Finding the share of N replaced by C that gives Sc3In2N5 (C2/m) a desired lattice parameter c

The aim here is to find the share of N replaced by C at which Sc3In2N5 (C2/m) has a lattice parameter c of 7.895 Å to within 0.002 Å. We address this with MACE-MPA-0+D3(BJ) in MACE 0.3.16. Runs are available at 0, 6.67, 10 and 20 % and at no other settings.

The first run, at 6.67 %, gives 7.888 Å. The value lies below the target. With only one point we cannot tell the direction, so we tried 10 % next and obtained 7.896 Å. This is within the tolerance of the target value, so the search ends here after two runs. An interpolation between the runs places a value of exactly 7.895 Å at roughly 9.58 %.